The aim is to identify which of 13 crystals that contain germanium has a Young's modulus of 147.42 GPa, to within 10.00 GPa. The Young's modulus is calculated with GFN1-xTB in tblite, one candidate at a time.

Earlier calculations provide the volume per atom for every candidate. These values are collected below.

```
candidate   structure  volume per atom (Å³)
SiGe8Sn            Cm                24.720
Si5GeN8          R-3m                 9.202
Ge9Sn2C            Cm                22.491
Si5Ge2SnC4       P3m1                15.056
Si3GeC4          P3m1                11.720
Si7GeSn4           Pm                25.172
Si8GeSn6C        Amm2                23.301
Si8Ge3Sn         P3m1                23.302
Ge3C            P-6m2                18.866
Ge13Sn             Cm                24.844
ZrSi3Ge3C        P3m1                20.898
Si6GeSn5         P31m                26.309
Si5Ge5Sn2          Cm                24.341
```

Earlier results for crystals that contain germanium show that those with a larger volume per atom mostly have a lower Young's modulus. This tendency guides the choice of candidates here.

As the first candidate, Ge3C is calculated, yielding a Young's modulus of 51.47 GPa. This value is too low, so a crystal with a smaller volume per atom is considered next: Si5Ge2SnC4, whose volume per atom is 15.056 Å³. It gives 150.50 GPa. The result matches the target of 147.42 GPa within the tolerance, so this crystal is identified as the one sought.